It is asked at which biaxial strain in the (001) plane the minimum direct gap of CsSnBr3 (cubic perovskite) reaches 0.47 eV, within 0.01 eV. The question is answered by calculations with PBEsol in PySCF. The settings open to calculation are restricted to 0, +0.8, +1.6 and +2.4 %.

A value of 0.39 eV results from the first run, at 0 %. A value that is too low was obtained in the first run, which used the end point of the range of settings. The remaining settings all lie on one side of it, and +0.8 % is taken next. It gives 0.43 eV.

A straight line drawn through the last two points meets the target at about +1.60 %. The next run is carried out at the nearest available setting, +1.6 %, with the result 0.47 eV. Since this falls within the tolerance, the search is complete, three runs having been made.